The question is which of 8 crystals of space group R3c has a minimum direct gap of 6.14 eV, within 0.09 eV. I calculated the minimum direct gap for one candidate at a time, with HSE06@PBE in GPAW. The structures were not relaxed with the method used here. That step was done with LDA. Below is the mean atomic mass of each candidate, known before the search.

```
candidate  mean atomic mass (u)
NaNbO3                     32.8
AlInO3                     38.0
LuGaO3                     58.5
Ag3SbS3                    77.4
AlGaO3                     28.9
LiNbO3                     29.6
GaInO3                     46.5
GaBiO3                     65.3
```

For crystals of space group R3c, earlier results link the two properties in opposite directions. Those with a higher mean atomic mass mostly have a smaller minimum direct gap. I picked candidates on that basis.

1. I started with NaNbO3, which gives 4.70 eV.
2. That is too low. So the next candidate has a lower mean atomic mass: AlGaO3, at 28.9 u. It gives 6.08 eV.

This is the one. The search among the crystals stops here.